The question here is which of 15 crystals of space group P6_3/mmc has a bulk modulus of 215.0 GPa, within 9.0 GPa. I calculated the bulk modulus for one candidate at a time with MACE-MPA-0 in MACE.

The table below lists the volume per atom of each candidate, taken from earlier calculations.

| candidate | volume per atom (Å³) |
|---|---|
| Li9Pb4 | 20.543 |
| LiIn2Cu3 | 18.745 |
| BaMnS3 | 22.066 |
| TiGe | 21.677 |
| LiAuGe | 17.004 |
| Zn4AlInO7 | 12.021 |
| NbMnC2 | 9.855 |
| LuMg2 | 25.363 |
| Ti2Al3C4 | 10.911 |
| NdAlAu | 22.749 |
| Ti2InB | 15.960 |
| ThAl3 | 21.016 |
| CrBeN2 | 7.276 |
| LiCuSn | 17.193 |
| Sr3BAsO3 | 19.719 |

For crystals of space group P6_3/mmc, earlier results indicate that the bulk modulus is mostly lower where the volume per atom is larger. I chose the candidates accordingly.

A first calculation for NbMnC2 gave 296.1 GPa. The value was too high. Ti2InB has a larger volume per atom (15.960 Å³) and gave 125.9 GPa. From the last two results, a linear estimate pointed to a volume per atom of about 12.764 Å³. Among the remaining candidates, Zn4AlInO7 was closest, with 12.021 Å³, and its result was 143.9 GPa. This is too low, so I turned to a crystal with a smaller volume per atom: Ti2Al3C4, whose volume per atom is 10.911 Å³. It gave 218.7 GPa. This crystal is the one that was sought, and the search ended after four runs.